Here's a search through 10 crystals that contain strontium for a formation energy of −2.513 eV/atom (tolerance 0.080 eV/atom). Each formation energy is a MACE-MPA-0 calculation in MACE, done one candidate at a time. The table below lists the volume per atom of each candidate, as known from earlier calculations.

```
candidate    structure  volume per atom (Å³)
SrCaZrTiO6      P4_2/m                12.959
Sr2Mg3InAg2       I4mm                26.536
Sr2SO5            C2/m                16.164
Sr2ZnPd2          C2/c                24.704
SrCaTe2         P4/mmm                35.502
SrCd2SbP          P3m1                27.860
BaSrGe2S6        P-6m2                23.700
BaSrZnTeO6       F-43m                13.716
Sr2HgB2O6         R-3m                13.672
SrHfNi2Sb2         R3m                22.650
```

Among crystals that contain strontium, the earlier data show volume per atom and formation energy mostly rising together: a larger volume per atom usually means a higher formation energy. The choice of candidates follows that.

1. I started with Sr2ZnPd2, which gives −0.610 eV/atom.
2. Since the result is above the target, I picked a crystal with a smaller volume per atom, SrCaZrTiO6 with 12.959 Å³, and got −3.309 eV/atom.
3. The linear estimate from the last two results is a volume per atom of about 16.423 Å³. Sr2SO5 comes closest among those left, with 16.164 Å³, and gives −2.462 eV/atom.

This one meets the target of −2.513 eV/atom, so the search ends here after three runs.